Search for TeSO6 (R-3): at what pressure is the maximum zone-centre phonon frequency without LO shift equal to 791.3 cm⁻¹, within 1.0 cm⁻¹? Each run is a PBEsol calculation in VASP. Runs are available only at 0, 1.5, 3 and 4.5 GPa.

Starting at 0 GPa gives 773.1 cm⁻¹. First run: extreme setting, value too low. Remaining settings lie on one side. Run at 1.5 GPa gives 782.3 cm⁻¹. By a straight line through the last two results, the target lies near 3.0 GPa. So the next run is at 3 GPa. It gives 791.0 cm⁻¹. This is within the tolerance. The search ends.